Finding the biaxial strain in the (001) plane that gives Ge2BiSbTe5 (Cm) the wanted volume per atom

Using r2SCAN in VASP 6.6.1, we look for the biaxial strain in the (001) plane at which Ge2BiSbTe5 (Cm) reaches a volume per atom of 32.054 Å³, allowing 0.050 Å³ either way. Runs can only be done at the following settings: -2.25, -1.5, -0.75 and 0 %.

At -0.75 %, the first calculation gives 32.409 Å³.

Given that stretching a crystal usually gives it more volume, and with the last value too high, the search moves on to -1.5 %. That run gives 32.064 Å³. That lands within the tolerance, so we are done after two runs.